Which of 11 crystals of space group Pmmm has a mean nearest-neighbour distance of 2.3487 Å, within 0.0300 Å? The mean nearest-neighbour distance is calculated with PET-OMat-S in UPET 0.3.1, one candidate at a time. For every candidate, the mean atomic mass is known in advance, as listed here.

```
candidate	mean atomic mass (u)
Ge3SnO8	38.7
Ti2NbVO8	30.6
HfTiSiGe	81.8
Co3PtSi8	49.7
MnFe2Co3Ni2	57.6
YSc2InN4	43.7
MnCoNi2	57.8
NbW2Mo	139.1
MnCoPd2	81.7
BaSrTiVO6	42.0
Al4CoNi2Rh	48.4
```

Earlier results for crystals of space group Pmmm show that a higher mean atomic mass mostly comes with a larger mean nearest-neighbour distance. This trend guides the choice of candidates.

The calculation for BaSrTiVO6, chosen first, gives a mean nearest-neighbour distance of 2.1447 Å. The result is too low. The next candidate, MnFe2Co3Ni2, has a higher mean atomic mass (57.6 u) and gives 2.4795 Å. Linear estimation from the last two results places the target near a mean atomic mass of 51.5 u. The closest remaining candidate is Co3PtSi8, at 49.7 u, which gives 2.3364 Å. The search ends here, since this crystal meets the target within the tolerance.